## Screening crystals of space group I-4m2 for a target elastic constant C44

Among 14 crystals of space group I-4m2, one with an elastic constant C44 of 66 GPa, within 2 GPa, is sought. The elastic constant C44 is obtained with PBEsol in GPAW, one candidate per run. Earlier calculations provide the formation energy of all candidates. They are collected in the table below.

| candidate | formation energy (eV/atom) |
|---|---|
| Al2GaAs3 | −0.39 |
| MgScSe2I | −1.23 |
| B3SbAs2 | 0.15 |
| AlIn2As3 | −0.27 |
| Al2InAs3 | −0.34 |
| Zn3Te2Se | −0.47 |
| AlIn2P3 | −0.33 |
| Al2InAs2P | −0.38 |
| AlIn2Sb3 | −0.09 |
| TiSi2C3 | −0.08 |
| KLiMgTe2 | −1.00 |
| Zn2HgTe2Se | −0.37 |
| AlSnBrN2 | −0.22 |
| KLiZnTe2 | −0.82 |

The choice is guided by earlier results for crystals of space group I-4m2: a higher elastic constant C44 is mostly found where the formation energy is higher.

B3SbAs2 is calculated first and gives 129 GPa. Above target. Next is Zn3Te2Se, chosen for its lower formation energy (−0.47 eV/atom), with the result 34 GPa. Fitting a straight line to the last two points gives a target formation energy near −0.26 eV/atom. AlIn2As3, with −0.27 eV/atom, is the nearest candidate left and gives 40 GPa. To bring the value up, TiSi2C3 is calculated next, with a higher formation energy of −0.08 eV/atom. It yields 66 GPa. With this result the target of 66 GPa is met, and the search stops after four runs.